We want to find which of 10 crystals that contain magnesium has a band gap of 4.76 eV, within 0.10 eV. We calculate the band gap for one candidate at a time with PBE0 in VASP 6.6.1. We first relax all structures with r2SCAN and then carry out the calculations on them.

The table below lists the known mean atomic mass of each candidate.

```
candidate        structure  mean atomic mass (u)
MgSe           zinc blende                  51.6
Mg2ZnO3              P-3m1                  27.0
NaMgBi              P4/nmm                  85.4
MgVO3                 Cmcm                  24.6
Li2MgSnSe3S             Pc                  53.2
Mg2Ag4GeSnSe8           C2                  81.4
Li4Mg2Sn2SeS7           P1                  38.6
Mg2ScNbO6           P4/mmm                  28.2
Mg3ZnTe4             P-43m                  81.1
Mg4Te3Se             P-43m                  69.9
```

The choice follows a trend from earlier results. In crystals that contain magnesium, the band gap is mostly smaller when the mean atomic mass is higher. The search opens with MgSe, which gives 4.31 eV. Because the result is too low, we move to a lower mean atomic mass and choose Li4Mg2Sn2SeS7 (38.6 u). Its result is 4.23 eV. Against the rule of thumb, Li4Mg2Sn2SeS7 takes us further from the target. The mean atomic mass alone does not decide the outcome, and we go on. To raise the result, we look for a crystal with a lower mean atomic mass. Mg2ZnO3, at 27.0 u, gives 4.70 eV. This matches 4.76 eV within the tolerance, so the search ends here after three runs.